One at a time, 8 crystals of four elements are calculated with GLLB-SC in GPAW until one reaches a minimum direct gap of 4.8 eV, within 0.2 eV. The crystal structures were relaxed beforehand with PBE. The mean atomic mass is already known for every candidate:

| candidate | mean atomic mass (u) |
|---|---|
| SiGeN2O (P2_1) | 28.95 |
| MgCd2SeS2 (Imm2) | 65.37 |
| Zn2Hg2SeS3 (Pm) | 88.39 |
| MgMoPb2O6 (I4/m) | 63.06 |
| AlGa2SbAs2 (Imm2) | 73.01 |
| Sr2MgWO6 (I4/m) | 47.94 |
| Hg2Pb2Te3Se (Cm) | 159.67 |
| GaIn2BiSe6 (R3) | 98.22 |

Earlier results for crystals of four elements show that a higher mean atomic mass mostly goes with a smaller minimum direct gap. This guides the choice. The search starts with GaIn2BiSe6, which gives 1.6 eV. Too low, so the search moves to a lower mean atomic mass and takes SiGeN2O (28.95 u), which yields 5.9 eV. A straight line through the last two results puts the target at a mean atomic mass of about 46.67 u. Of the remaining candidates, Sr2MgWO6 comes nearest, at 47.94 u, and gives 5.1 eV. Drawing a straight line through the two latest points gives a mean atomic mass near 55.06 u, so MgMoPb2O6 (63.06 u) is next. It gives 3.3 eV. The search closes here. From the results and the rule used to pick candidates, the wanted mean atomic mass lies between 47.94 u and 63.06 u, and none of the untried crystals has a value in that range. Closest so far: Sr2MgWO6, with 5.1 eV.